# Finding the biaxial strain in the (0001) plane that gives AlGaSbAs (P3m1) a chosen volume per atom

For AlGaSbAs (P3m1), the aim is a volume per atom of 25.324 Å³, within 0.080 Å³. The biaxial strain in the (0001) plane is varied, and each setting is calculated with PBE+D3(BJ) in VASP. No settings other than -2, -1, 0, +1 and +2 % can be run.

The first setting tried is +2 %. It gives 26.533 Å³.

Because stretching a crystal usually gives it more volume, the search can respond to a value that is too high in a definite way. It continues with 0 %. That run gives 25.712 Å³.

A straight line through the last two runs reaches the target at about -0.9 %. The nearest available setting is -1 %, which gives 25.309 Å³.

This result is within the tolerance. No further run is needed.

The table below lists all runs described above. They appear in the order in which they were made.

| strain (%) | volume per atom (Å³) |
|---|---|
| 2 | 26.533 |
| 0 | 25.712 |
| -1 | 25.309 |